We want a crystal with a minimum direct gap of 7.51 eV, to within 0.10 eV, from a list of 11 crystals of space group Pnma. The calculations, with HSE06@PBE in GPAW, go one candidate at a time. Before these calculations, each structure was relaxed with another method, PBE. The following table shows the mean atomic mass of each candidate, a property available before the search begins.

```
candidate  mean atomic mass (u)
InBiO3                       74
MgSiO3                       20
SrI2                        114
TaAsO5                       48
Li3NO4                       12
BaCl2                        69
BaF2                         58
BaI2                        130
BaBr2                        99
CsSrBr3                      92
ZrO2                         41
```

Earlier results for crystals of space group Pnma show that those with a higher mean atomic mass mostly have a smaller minimum direct gap. This trend guides the choice among the candidates. First in line is InBiO3, with a result of 3.61 eV. Too low, so we move to a lower mean atomic mass. The choice is Li3NO4, whose mean atomic mass is 12 u, and its result is 7.48 eV. Li3NO4 meets the target with 7.48 eV, after two runs.